## Thickness of a film with (001) faces and the density of states near the Fermi level of VPt2 (Immm)

We seek the thickness of a film with (001) faces at which VPt2 (Immm) has a density of states near the Fermi level of 1.009 states/eV per atom, within 0.030 states/eV per atom. The answer comes from r2SCAN calculations in VASP. All structures were first relaxed with PBE. The calculations here used those structures. We can compute results at 4.2, 8.4, 12.6 and 16.8 Å, and at no other setting.

First, a run at 4.2 Å. It gives 1.644 states/eV per atom. The search started from an extreme setting. That run gave a value that was too high. All remaining settings therefore lie on one side. The next choice was 12.6 Å, which gave 1.117 states/eV per atom. The value moved the right way but has not reached the target. We continue to 16.8 Å. It yields 0.998 states/eV per atom. This is close enough to the target of 1.009 states/eV per atom. The search stops here.